To find where the mean nearest-neighbour distance of AlInO3 (C2/m) comes to 1.8548 Å, within 0.0009 Å, we vary the strain along [001] under uniaxial stress and calculate each setting with PBEsol in VASP. Only the settings 0, +1.5, +3 and +4.5 % are available for calculation.

We start at +4.5 % and obtain 1.8615 Å. The value so far is too high. Since stretching a crystal usually moves its atoms apart, the next run moves to +1.5 %, which gives 1.8487 Å. A linear estimate places the target around +2.9 %. We take the nearest setting, +3 %, and obtain 1.8549 Å. The value falls inside the tolerance around the target, which ends the search after three runs.